Which of 8 sheets that contain selenium has an interlayer binding energy of 0.319 J/m², within 0.008 J/m²? Candidates are calculated one by one, using PBE+D3(BJ) in the unnamed code.

The table below lists the layer spacing of every candidate, as obtained in earlier calculations.

```
candidate                           form  layer spacing (Å)
HfSe2      parallel, Se over a deeper Se              6.105
GaSe             turned 180°, Se over Se              8.591
WSeS                  parallel, S over W              6.207
InSe                parallel, Se over In              8.325
GaInSe2          turned 180°, Se over Ga              8.211
ZnSnSe2             parallel, Se over Zn              7.855
BiSbSe3          turned 180°, Se over Se             10.493
GeSeS               parallel, Se over Ge              5.986
```

Past results for sheets that contain selenium suggest that a larger layer spacing mostly means a lower interlayer binding energy, and this is used to guide the search. Starting with InSe, the interlayer binding energy comes out at 0.299 J/m². The value falls short of the target. We therefore moved to GaInSe2, whose layer spacing is smaller at 8.211 Å, and obtained 0.293 J/m². The result for GaInSe2 moved away from the target, contrary to the rule of thumb, so the layer spacing is not the only factor at work. Next comes ZnSnSe2, chosen for its smaller layer spacing of 7.855 Å because the last result was too low, and it yields 0.315 J/m². The result lies within tolerance of the target of 0.319 J/m², so the search closes with this crystal.